## Finding the biaxial strain in the (001) plane that gives VSn3Se2S6 (P2/m) a chosen mean nearest-neighbour distance

Using VASP with PBE+D3(BJ), we search for the biaxial strain in the (001) plane at which the mean nearest-neighbour distance of VSn3Se2S6 (P2/m) equals 2.522 Å within 0.001 Å. Calculations are possible at -1.6, -0.8, 0, +0.8 and +1.6 %, but not at any setting in between.

The first run, at -1.6 %, gives 2.509 Å. Our value is too low. It is known that stretching a crystal usually moves its atoms apart, so the search continues with 0 %. This gives 2.522 Å. As this falls within the tolerance, we stop the search, having made two runs in total.